## Search over pressure for the refractive index of Al2CdS4 (I-4)

At which pressure does Al2CdS4 (I-4) have a refractive index of 2.342? Tolerance 0.005. Runs use PBEsol in Quantum ESPRESSO 7.5. We can compute at 0, 2, 4 and 6 GPa and at no other settings.

First run at 0 GPa: 2.303.
The first run used the setting at one end of the range. Its value was too low. Only settings on one side are left, so 4 GPa is next. It gives 2.375.
A line through the last two points hits the target near 2.2 GPa. Closest option is 2 GPa. Got 2.340.
Close enough to 2.342. Search done after three runs.